The question addressed is which of 11 crystals that contain nickel reaches a volume per atom of 8.7 Å³, within 0.3 Å³. The volume per atom is obtained candidate by candidate from PBEsol calculations in SIESTA. For all candidates, the mean atomic mass is available in advance, as shown below.

| candidate | structure | mean atomic mass (u) |
|---|---|---|
| BeNi | CsCl type | 33.9 |
| CoNi4AgSn2 | R3m | 79.9 |
| NiPdTeS | P3m1 | 81.2 |
| InNi | CsCl type | 86.8 |
| AlNi2Cu | Pmm2 | 52.0 |
| HfTi2NiSi4 | Pm | 55.7 |
| CoNi3 | R-3m | 58.8 |
| NiPd | WC type | 82.6 |
| AlNiRu | P3m1 | 62.2 |
| TaAl2CoNi2 | Amm2 | 68.5 |
| InNiCuSb | P2_1 | 89.7 |

Earlier results for crystals that contain nickel show that those with a higher mean atomic mass mostly have a larger volume per atom. This guides the choice of candidates. Starting with AlNi2Cu, one obtains a volume per atom of 11.4 Å³. Since the result is too high, the search moves to a lower mean atomic mass. The candidate BeNi, whose mean atomic mass is 33.9 u, gives 8.6 Å³. Accordingly, this is the crystal sought, and the search is concluded.